The aim was to find which of 10 crystals with the half-Heusler structure had a volume per atom of 23.05 Å³, within 0.30 Å³. The volume per atom was calculated with LDA in GPAW 26.7.0 for one candidate at a time. The mean atomic mass of each candidate was already known and is listed in the following table.

```
candidate,mean atomic mass (u)
CsKO,62.7
LiAlGe,35.5
LiAlSn,50.9
ScNiSb,75.1
HfPtSn,164.1
SrClF,47.4
LiAlSi,20.7
LiTlGe,94.6
YGaPb,121.9
LuPtBi,193.0
```

Earlier results for crystals with the half-Heusler structure showed that those with a higher mean atomic mass mostly had a larger volume per atom, and this guided the choice of candidates.

Starting with SrClF, the calculation gave 21.30 Å³.

Being too low, the result led to the choice of ScNiSb, a crystal with a higher mean atomic mass of 75.1 u, which yielded 17.65 Å³.

For ScNiSb, the result moved in the wrong direction, so the mean atomic mass alone did not determine the outcome. As the value fell short of the target, the next candidate was LuPtBi, whose mean atomic mass was higher at 193.0 u. The result was 23.03 Å³.

This result identified the crystal that had been sought, after three runs.